Among 10 crystals of space group Pnma, I looked for an effective electron mass of 0.42 mₑ to within 0.03 mₑ, calculating one candidate at a time with rev-vdW-DF2 in VASP.

I started from earlier calculations, which provide the minimum direct gap of every candidate, as listed below.

| candidate | minimum direct gap (eV) |
|---|---|
| HgSe | 1.047 |
| AsSI | 1.487 |
| PbICl | 2.738 |
| SbSCl | 1.704 |
| AsPO4 | 4.743 |
| Y2Se3 | 0.345 |
| MoO3 | 2.632 |
| MgGeO3 | 2.952 |
| PbHClO | 3.388 |
| GeICl | 2.477 |

Among crystals of space group Pnma, earlier results suggest that a larger minimum direct gap mostly goes with a larger effective electron mass. That gave me a way to choose.

The first candidate is AsPO4, and its effective electron mass comes out as 1.17 mₑ. The value is too high, so the next candidate has a smaller minimum direct gap: SbSCl, at 1.704 eV, giving 0.71 mₑ. Since the value is too high, I chose Y2Se3, with a minimum direct gap of 0.345 eV, which is smaller. The result is 0.42 mₑ. This crystal fits the target of 0.42 mₑ, and I stopped there after three runs.